Target: Debye temperature = 873.0 K ± 40.0 K. Candidates: 13 crystals of two elements. Method: r2SCAN+rVV10 in VASP 6.6.1, one candidate per run.

The volume per atom of each candidate is known from earlier calculations and is listed below.

```
candidate	volume per atom (Å³)
AlRu (CsCl type)	13.2
CsAu (CsCl type)	37.2
Al2Cu (antifluorite)	15.6
SnSe (rock salt)	26.7
BN (zinc blende)	5.9
ScN (rock salt)	11.4
VB2 (P6/mmm)	7.8
PbSe (rock salt)	29.1
Si7Pb (I-42m)	22.0
SiGe7 (P-43m)	22.4
Tl2Te5 (I4/m)	35.1
ScGa3 (Cu3Au type)	16.7
GaSb (zinc blende)	28.5
```

For crystals of two elements, earlier results indicate that the Debye temperature is mostly lower where the volume per atom is larger. The search uses this as a guide. BN is calculated first. Its Debye temperature is 1939.4 K. The value is above the target, which calls for a larger volume per atom. SnSe, at 26.7 Å³, gives 256.1 K. From a straight line through the two latest results, the volume per atom sought is about 19.1 Å³, so ScGa3, whose volume per atom of 16.7 Å³ is nearest among those remaining, is calculated next. It gives 349.1 K. Too low. Next: ScN, with a smaller volume per atom (11.4 Å³). Result: 921.6 K. A straight line through the last two results puts the target at a volume per atom of about 11.8 Å³. Of the crystals left, AlRu comes nearest, with 13.2 Å³, and gives 543.6 K. The search ends without a result. From the results so far and the rule that guided the search, the wanted crystal should have a volume per atom between 11.4 Å³ and 13.2 Å³. No untried candidate lies in this range. The closest result is that of ScN, 921.6 K.